This search concerns NbMoSeS3 (P3m1): which pressure gives a mean nearest-neighbour distance of 2.4650 Å, within 0.0010 Å? Each run is an optB88-vdW calculation in CP2K. Only the settings 0, 1.5, 3 and 6 GPa are available, so the search is limited to these values.

First setting: 0 GPa. Result: 2.4784 Å.

So far the result is too high. We know that pressure usually brings the atoms closer together, so the next run uses 1.5 GPa. It gives 2.4717 Å.

Following a straight line through the two latest results, the target should lie near 3.0 GPa. The run at 3 GPa, the nearest setting, gives 2.4655 Å.

This meets the target of 2.4650 Å within the tolerance. The search is complete.